I sought, among 8 crystals of space group P-3m1 that contain tellurium, a crystal with a formation energy of −0.297 eV/atom within 0.010 eV/atom. The formation energy was computed with SevenNet-l3i5 in SevenNet 0.13.0, one candidate at a time.

Earlier calculations provide the volume per atom of every candidate, and I collect them here.

```
candidate	volume per atom (Å³)
Zn3Te2Se	22.456
CdSn2Te3	31.520
Hg3Te2S	26.453
ZnCoTe2	20.138
La2Te2S	36.240
CdPb2Te3	33.106
In3Te2S	28.041
CrCoTe2	19.820
```

To choose among the candidates, I rely on a trend seen in earlier results for crystals of space group P-3m1 that contain tellurium: where the volume per atom is larger, the formation energy is mostly lower.

A first calculation, for CdPb2Te3, gives −0.377 eV/atom.

The result is below the target. Moving to a smaller volume per atom, I took CdSn2Te3, at 31.520 Å³, which gives −0.291 eV/atom.

The search is over: this is the crystal that meets the target of −0.297 eV/atom.